To establish the strain along [010] under uniaxial stress that gives TiAl2O5 (Cmc2_1) a mean nearest-neighbour distance of 1.8543 Å, within 0.0006 Å, a series of PET-MAD-S 1.6 calculations is run in UPET. Calculations are available only at 0, +1, +2 and +3 %.

Initially, a run is made at 0 %. It returns 1.8492 Å.

The value obtained so far is too low. Since stretching a crystal usually moves its atoms apart, the next setting is +2 %, which gives 1.8584 Å.

A straight line through the last two runs reaches the target at about +1.1 %. The nearest available setting lies at +1 %, where the result is 1.8539 Å.

The result meets the target of 1.8543 Å within the tolerance, so the search stops after three runs.